Search over pressure for a target lattice thermal conductivity at 300 K of ZnSe (zinc blende)

At which pressure does the lattice thermal conductivity at 300 K of ZnSe (zinc blende) reach 21.4 W/(m K), within 0.1 W/(m K)? Calculations with PBEsol in GPAW 26.7.0 are used to find it. The available settings are 0, 0.5, 1, 1.5 and 2 GPa, and runs at any other setting are not possible.

A first calculation at 0 GPa yields 20.3 W/(m K). Because the first run sat at the edge of the range and its value was too low, the search can only move in one direction. 0.5 GPa is next and yields 21.0 W/(m K).

A straight line through the last two runs reaches the target at about 0.79 GPa. The nearest available setting is 1 GPa, which gives 21.4 W/(m K). This matches the target within tolerance. Three runs in total.